This search fixes the strain along [100] under uniaxial stress for which Ta3N5 (Cmcm) reaches a band gap of 1.17 eV, give or take 0.02 eV. Calculations: LDA, SIESTA. Before these calculations, another method, r2SCAN, relaxes the crystal structures. We can run the calculations only at -3, -1.5, 0, +1.5 and +3 %.

First run at 0 %: 1.08 eV. That is too low, and one run does not show which way to go. A second run at -1.5 % gives 1.16 eV. This meets the target of 1.17 eV, so no further runs are needed.